This page records a search among 17 single layers that contain chlorine for an ionisation energy of 8.114 eV (tolerance 0.100 eV). Each candidate was calculated individually with r2SCAN as implemented in GPAW 26.7.0.

Values of the band gap from earlier calculations are available for all candidates and are shown in the table.

```
candidate     band gap (eV)
AlCl3                 6.279
CaCl2                 6.404
CaMg2Cl6              6.209
CdCl2                 4.667
Cd2I2BrCl             2.988
VClO                  0.222
Mg2ZnCl6              5.581
Hg3SiPb2Cl18          1.698
ZnPbCl6               2.151
ZnCl2                 5.348
ZrCl2                 0.761
FeClO                 0.776
PbCl2                 3.458
ZnSiCl6               4.381
Zn3SiPb2Cl18          1.879
VCrCl6                0.833
InCl3                 4.608
```

The selection is guided by earlier results for single layers that contain chlorine: in these, a larger band gap mostly goes with a higher ionisation energy.

For VCrCl6, the first candidate, the calculated ionisation energy is 6.803 eV. The next candidate is PbCl2, selected for its larger band gap of 3.458 eV, since the previous value was too low. Its result is 7.575 eV. The last two results define a straight line. It reaches the target at a band gap of about 5.291 eV. Among those left, ZnCl2 is closest, at 5.348 eV, and gives 8.192 eV. The result falls within the tolerance, so this crystal is the one that was looked for, and the search ends after three runs.